At what pressure does V3GeN (Cmcm) arrive at a volume per atom of 11.163 Å³, give or take 0.020 Å³? The search below answers this with PBEsol calculations in the unnamed code. Because runs can only be performed at 0, 2.5, 5, 7.5 and 10 GPa, the question comes down to choosing among these settings.

A first calculation at 0 GPa yields 11.532 Å³. So far the result is too high. Physics offers a guide here: pressure lowers the volume per atom. Following that hint, the next run uses 2.5 GPa and yields 11.397 Å³.

Fitting a straight line to the last two points puts the target near 6.8 GPa. At 7.5 GPa, the nearest setting available, the result is 11.154 Å³. This is within the tolerance of the target value, so no further runs are needed.